BaPd2BiSb (Pmm2): biaxial strain in the (001) plane needed for a chosen mean nearest-neighbour distance

Goal: find the biaxial strain in the (001) plane at which the mean nearest-neighbour distance of BaPd2BiSb (Pmm2) reaches 2.9340 Å, within 0.0008 Å. Calculations with PBE in the unnamed plane-wave code answer this. We can run at -2.4, -1.2, 0, +1.2 and +2.4 %, nothing in between.

Starting at -1.2 %: 2.9241 Å. Next run: 0 %, chosen because the value is too low and stretching a crystal usually moves its atoms apart. It gives 2.9270 Å. Following a straight line through the last two runs, about +2.9 % should hit the target. At +2.4 %, the nearest setting available, the result is 2.9341 Å. The search ends with this run, as the result lies within the tolerance.